## Target distance to the site's neighbours of CuBS2 (I-42d): scan in share of Cu replaced by Zn

For CuBS2 (I-42d), the share of Cu replaced by Zn is varied until the distance to the site's neighbours is within 0.003 Å of 2.274 Å. All runs use PET-OMat-S in UPET. Runs exist for 0, 6.25, 10 and 25 % only. Other settings are not covered.

The search starts at 25 %, which gives 2.331 Å. 10 % is run second. The first run used an extreme setting and gave too high a value, which leaves only settings on one side. The value for 10 % is 2.328 Å. The previous step was too small. Going further, to 0 %, gives 2.276 Å. This value meets the target within the tolerance, and the search is finished after three runs.